# Step by step: screening sheets that contain molybdenum for their energy above the bulk

We want to find, among 11 sheets that contain molybdenum, a crystal with an energy above the bulk of 0.56 J/m², allowing 0.01 J/m² either way. The energy above the bulk is calculated for one candidate after another with PBE+D3(BJ) in VASP. The table below lists the mean nearest-neighbour distance of each candidate, taken from earlier calculations.

```
candidate            form  mean nearest-neighbour distance (Å)
TaMoAs2I2        2 layers                                 2.63
Mo3Se4           2 layers                                 2.53
ZrMo2O8          3 layers                                 1.79
WMoTeS3          2 layers                                 2.45
TaMoSe2S2        2 layers                                 2.47
ZrMo3Te5Se3  single layer                                 2.65
TiVMo2Te8        2 layers                                 2.71
W2Mo2Te7S    single layer                                 2.66
MoS2         single layer                                 2.40
Ta2Mo2O11    single layer                                 1.81
CdMoTeO6     single layer                                 1.88
```

Earlier results tell us something helpful about sheets that contain molybdenum: those with a larger mean nearest-neighbour distance mostly have a higher energy above the bulk. We let this guide the search.

To begin, we take TaMoSe2S2, which gives 0.64 J/m². To bring the value down toward the target, we try MoS2, with a smaller mean nearest-neighbour distance of 2.40 Å. The result is 0.53 J/m². If the mean nearest-neighbour distance and the result were linked by a straight line, the target would sit at about 2.42 Å. We choose WMoTeS3, whose mean nearest-neighbour distance of 2.45 Å is closest, and get 0.64 J/m². The search is now finished, and it has not found the crystal we were after. From the rule behind the search and the values computed so far, the mean nearest-neighbour distance should fall between 2.40 Å and 2.45 Å. Checking the remaining candidates shows that none of them is in this range. The nearest result came from MoS2, at 0.53 J/m².